Selection among crystals of three elements by bulk modulus

Among 14 crystals of three elements, which one has a bulk modulus of 164.17 GPa, to within 6.00 GPa? Candidates are calculated one after the other with PET-OMAD-S in UPET 0.3.1.

The following table gives the mean nearest-neighbour distance of each candidate, taken from previous calculations.

| candidate | structure | mean nearest-neighbour distance (Å) |
|---|---|---|
| ZrTa2C3 | Immm | 2.229 |
| Cd2HgSe3 | I-4m2 | 2.637 |
| AlGa5N6 | P3m1 | 1.932 |
| Zn4Te3Se | Amm2 | 2.539 |
| Y3AlN4 | P3m1 | 2.121 |
| Y4SbP3 | Pm-3m | 2.876 |
| TaSiC2 | I-42d | 1.950 |
| Mg5Zn5Ag2 | Pm | 2.758 |
| Mg2CdPt | P6_3/mmc | 2.691 |
| MgCdGe | half-Heusler | 2.763 |
| W2Si3Ge | Cmmm | 2.603 |
| Ti3Mo3Si5 | Cm | 2.436 |
| NaAg3Cl4 | Pm-3m | 2.736 |
| Li2AgAu | Heusler | 2.665 |

Earlier results for crystals of three elements show that those with a larger mean nearest-neighbour distance mostly have a lower bulk modulus. This relation is used to guide the choice of candidates.

1. The first calculation is carried out for MgCdGe and yields a bulk modulus of 54.35 GPa.
2. Since the result falls short of the target, the next candidate should have a smaller mean nearest-neighbour distance. Ti3Mo3Si5, at 2.436 Å, is selected and yields 160.38 GPa.

The calculation for Ti3Mo3Si5 yields 160.38 GPa, which is within the tolerance. This concludes the search after two runs.